The question is at which biaxial strain in the (001) plane the minimum direct gap of GeO2 (C2/c) reaches 3.429 eV, within 0.006 eV. Calculations with PBE in VASP 6.6.1 are used to answer it. Only the settings -0.8, 0, +0.8 and +1.6 % were available for the calculations.

A first calculation was made at +0.8 %. It gave 3.361 eV. As the value is too low and the direction is not yet known, a second point was calculated at -0.8 %. The result was 3.432 eV. The result agrees with the target of 3.429 eV within the tolerance, so no further runs are needed. The search took two runs. Interpolation between the runs places exactly 3.429 eV near -0.732 %.